The aim was to find which of 11 crystals of space group P4_2/mnm had an elastic constant C33 of 157 GPa, within 20 GPa. The elastic constant C33 was calculated for one candidate at a time with PBEsol in VASP.

Earlier calculations had already given the formation energy for every candidate, as shown in the following table.

\begin{tabular}{lr}
\hline
candidate & formation energy (eV/atom) \\
\hline
SiO2 & -2.8231 \\
TiO2 & -3.1443 \\
BeO & -2.8264 \\
ZrO2 & -3.4938 \\
ZnO & -1.4575 \\
MgAs2O6 & -1.6306 \\
GeO2 & -1.7892 \\
ZnS & -0.7642 \\
CdO & -0.9980 \\
Ta2ZnO6 & -2.6075 \\
VO2 & -2.4697 \\
\hline
\end{tabular}

For crystals of space group P4_2/mnm, earlier results indicated that the elastic constant C33 is mostly lower where the formation energy is higher. This was used to pick candidates. The first candidate was Ta2ZnO6, with an elastic constant C33 of 380 GPa. Being too high, this pointed to a crystal with a higher formation energy. The choice was ZnO, with −1.4575 eV/atom, and it gave 232 GPa. A linear estimate from the last two results placed the target near a formation energy of −0.8747 eV/atom. The closest remaining candidate was ZnS, at −0.7642 eV/atom, which gave 138 GPa. This crystal met the target of 157 GPa and was therefore the one sought.